Which pressure brings the volume per atom of HfW2CN2 (P3m1) to 10.50 Å³? We accept anything within 0.02 Å³. To find out, we run r2SCAN in VASP. The catch is that runs exist for 0, 3, 6, 9 and 12 GPa and for nothing in between.

The search begins at 6 GPa, which gives 10.60 Å³.

The value came out too high. What we know is that pressure lowers the volume per atom. So 12 GPa is the sensible next step. It gives 10.43 Å³.

Use the last two points for a linear estimate. That gives about 9.5 GPa. The available setting nearest to it is 9 GPa, with 10.51 Å³.

This is close enough to 10.50 Å³. We are done, after three runs.